The maximum zone-centre vibration frequency of AlAgS2 (P3m1) is calculated at several values of share of Al replaced by Ga with HSE06 in the unnamed code, until it reaches 369 cm⁻¹ to within 4 cm⁻¹. Results can only be obtained for 0, 33.3, 66.7 and 100 %.

The first run, at 0 %, gives 448 cm⁻¹.

With the first result too high at an end of the range, only one side of the settings was left to try. Setting 66.7 % came next and yielded 390 cm⁻¹.

On a linear estimate from the two latest runs, the target lies near 91 %. The nearest setting is 100 %, giving 367 cm⁻¹.

The result is within the tolerance, and no further runs are needed.